A survey of crystals that contain oxygen for a target minimum direct gap

Which of 12 crystals that contain oxygen attains a minimum direct gap of 4.18 eV, within a tolerance of 0.20 eV? Candidates are calculated in turn, at the PBE level in GPAW with local orbitals. Before these calculations, the structures were relaxed using PBEsol.

The table below gives the mean atomic mass of each candidate, which is known in advance.

| candidate | mean atomic mass (u) |
|---|---|
| HfTiSiGeO8 (I-4m2) | 38 |
| HfTiO4 (C2) | 48 |
| PbTiO3 (I4/m) | 61 |
| TiSiO4 (P2) | 23 |
| MgZn5O6 (Cm) | 37 |
| TaPb2SbO6 (Amm2) | 81 |
| HfTiGe2O8 (I-4) | 42 |
| CaMgC2O6 (R-3) | 18 |
| ZrHfSiGeO8 (I-4m2) | 42 |
| In2O3 (R-3c) | 56 |
| SrZrHfPbO6 (I-4) | 66 |
| Hf2TiO6 (I4/mmm) | 56 |

Earlier results for crystals that contain oxygen show that those with a higher mean atomic mass mostly have a smaller minimum direct gap, and this guides the choice of candidate.

First in line is CaMgC2O6, with a calculated minimum direct gap of 5.49 eV.

To lower the result, a candidate with a higher mean atomic mass is needed, and MgZn5O6 (37 u) is calculated next, giving 1.14 eV.

A straight line through the last two results puts the target at a mean atomic mass of about 24 u. Of the remaining candidates, TiSiO4 comes nearest (23 u), and it gives 3.90 eV.

After three runs, the search ends without a match. The rule that guided it, together with the values obtained, points to a mean atomic mass between 18 u and 23 u for a target of 4.18 eV, but no candidate left untried lies in that range. Of the crystals computed, TiSiO4 came closest, with 3.90 eV.